Goal: find which of 10 crystals with the wurtzite structure has a Young's modulus of 73 GPa, within 6 GPa. Candidates are calculated one at a time with PBE in the unnamed plane-wave code. Earlier calculations give the following mean nearest-neighbour distance for the candidates:

| candidate | mean nearest-neighbour distance (Å) |
|---|---|
| BN | 1.5671 |
| GeSn | 2.6860 |
| AlSb | 2.6923 |
| ZnTe | 2.6753 |
| MgTe | 2.8175 |
| TaN | 1.9774 |
| AlAs | 2.4778 |
| CdTe | 2.8653 |
| InSb | 2.8711 |
| CdSe | 2.6821 |

Among crystals with the wurtzite structure, a larger mean nearest-neighbour distance has mostly gone with a lower Young's modulus in earlier results, and the choice follows this. The first candidate is MgTe, with a Young's modulus of 32 GPa. This is too low, so next is a crystal with a smaller mean nearest-neighbour distance: AlSb, with 2.6923 Å. It gives 71 GPa. This is the crystal that was looked for, and the search ends.